## Which of the crystals of space group C2 meets a set minimum direct gap

Among 11 crystals of space group C2, we look for a minimum direct gap of 1.89 eV within 0.10 eV. Candidates are run one after another with PBE+D3(BJ) in CP2K 2026.2.

Known values of the mean nearest-neighbour distance, taken from earlier calculations, are given for all candidates in the table.

```
candidate  mean nearest-neighbour distance (Å)
Bi4S3O3                                   2.42
SiO2                                      1.62
SiGeO4                                    1.69
AlPTe2S2                                  2.26
AlB5P3N3                                  1.61
K2SnPbO3                                  2.32
AlB5As3N3                                 1.64
AlB5Sb3N3                                 1.70
InB5Sb3N3                                 1.73
SeS2                                      2.15
GaB5Sb3N3                                 1.70
```

For crystals of space group C2, earlier results mostly pair a larger mean nearest-neighbour distance with a smaller minimum direct gap. Candidates are picked with this in mind.

Starting from InB5Sb3N3, the calculated minimum direct gap is 0.61 eV.

The value lies below the target. Next is AlB5P3N3, whose mean nearest-neighbour distance of 1.61 Å is smaller, and it gives 1.86 eV.

Here the search ends, since this is the crystal that was looked for.